## Finding the biaxial strain in the (0001) plane that gives CsKCl2 (R-3m) a set volume per atom

At which biaxial strain in the (0001) plane would the volume per atom of CsKCl2 (R-3m) come to 36.74 Å³, within 0.02 Å³? We answered this with MS2 runs in GPAW. The available runs covered -0.5, 0, +0.5 and +1 % and no other settings.

At 0 %, the first result was 36.56 Å³. Because stretching a crystal usually gives it more volume, and the value so far was too low, we moved to +1 %. It gave 36.89 Å³. From a straight line through the last two points, the target lay at about +0.55 %. The run at +0.5 %, the nearest setting, gave 36.73 Å³. This was within the tolerance, and the search ended after three runs.